Search over share of Ni replaced by Fe for a given net spin moment per atom of MnCoNi6 (P4/mmm)

For MnCoNi6 (P4/mmm), the net spin moment per atom depends on the share of Ni replaced by Fe. Runs with revPBE in FLEUR find the share of Ni replaced by Fe that gives 1.8 μB, within 0.1 μB. These calculations start from structures relaxed with another method, PBE. Calculations can be done at 0, 16.7, 50 and 83.3 % and at no other setting.

The first run, at 0 %, gives 1.1 μB. The value from the first run is too low. That run used an extreme setting, so only one direction is left. We take 50 % next. The result is 1.8 μB. This lies within the tolerance. The search is complete after two runs.